For ZrTaGe2 (Pmm2), the pressure giving a lattice parameter a of 3.021 Å, with a tolerance of 0.004 Å, was searched for. The calculations were carried out at the MS2 level using GPAW. Only the settings 0, 2.5, 5 and 10 GPa can be used for the runs.

Initially, 2.5 GPa was used, and 3.040 Å was obtained.

So far the result is too high. It is known that pressure usually shortens the lattice parameters. Accordingly, 10 GPa is chosen as the next setting, and 2.980 Å is obtained.

A linear estimate from the two most recent runs gives about 4.9 GPa. Since 5 GPa is the nearest available setting, it was used. The result was 3.018 Å.

This lies within the tolerance, and the search is ended.